We search 10 crystals that contain zirconium for a formation energy of -1.355 eV/atom, allowing 0.100 eV/atom. The candidates are calculated one after another with PBEsol, using the unnamed plane-wave code.

We already know the mean atomic mass of each candidate. The values are these:

| candidate | structure | mean atomic mass (u) |
|---|---|---|
| ZrHf3N4 | P-6m2 | 85 |
| ZrPdSi | P-62m | 75 |
| Mg2Zr3TiO10 | Cm | 33 |
| ZrHfSi2O8 | Cm | 38 |
| Lu3ZrSe4 | Pm-3m | 117 |
| ZrS2 | fluorite | 52 |
| ZrTa4C5 | C2/m | 88 |
| Ba3ZrTi2O9 | Cmm2 | 50 |
| ZrTi2WGe4 | I-4m2 | 83 |
| ZrReSi | P-62m | 102 |

For crystals that contain zirconium, earlier results show that mean atomic mass and formation energy mostly rise together: a higher mean atomic mass usually means a higher formation energy. The choice follows from this.

Our first choice is ZrHfSi2O8, and its formation energy is -3.037 eV/atom. To bring the value up, we pick a crystal whose mean atomic mass is higher: ZrTi2WGe4, at 83 u. The result is -0.268 eV/atom. A linear estimate based on the last two results points to a mean atomic mass of about 65 u. We take ZrPdSi, whose mean atomic mass of 75 u is closest among those left, and get -1.039 eV/atom. To bring the value down, we pick a crystal whose mean atomic mass is lower: ZrS2, at 52 u. The result is -1.360 eV/atom. No further crystals need to be checked, since this one is within the tolerance of the target.